Cr2HF (P-4m2): the pressure is sought at which the Fermi velocity equals 1.54 ×10⁵ m/s within 0.01 ×10⁵ m/s. Runs use PBE in VASP 6.6.1. The available settings are limited to 0, 1.5, 3 and 6 GPa.

Starting at 0 GPa, the calculation gives 1.51 ×10⁵ m/s. The first run used the setting at one end of the range, and its value came out too low. That leaves only the settings on one side, so 3 GPa is tried next. It gives 1.70 ×10⁵ m/s. The results at 0 GPa and 3 GPa enclose the target, so 1.5 GPa, which lies between them, is tried next. Result: 1.53 ×10⁵ m/s. The target was 1.54 ×10⁵ m/s. This result is within tolerance, and the search stops here.

The table gives every run in chronological order.

```
pressure (GPa)  mean Fermi velocity (×10⁵ m/s)
0                                         1.51
3                                         1.70
1.5                                       1.53
```